The aim here is to find the pressure at which the density of Al2Ga2Se3S (P3m1) reaches 4.399 g/cm³ within 0.020 g/cm³, using r2SCAN+D3(BJ) calculations in GPAW. Runs are available at 0, 1, 2, 3 and 4 GPa and at no other settings, which means the setting in question can only be one of these.

The first run, at 0 GPa, gives 4.016 g/cm³.

It is known that pressure raises the density. With the current value too low, this pointed the search toward 1 GPa, and the run there gave 4.139 g/cm³.

Drawing a straight line through the two most recent points puts the target at roughly 3.1 GPa, and the run at 3 GPa, the nearest available setting, yields 4.323 g/cm³.

A linear estimate from the last two results places the target near 3.8 GPa. The closest setting available is 4 GPa, where the value is 4.399 g/cm³.

Since the value is within the tolerance, the search ends at this run, having used four runs in total.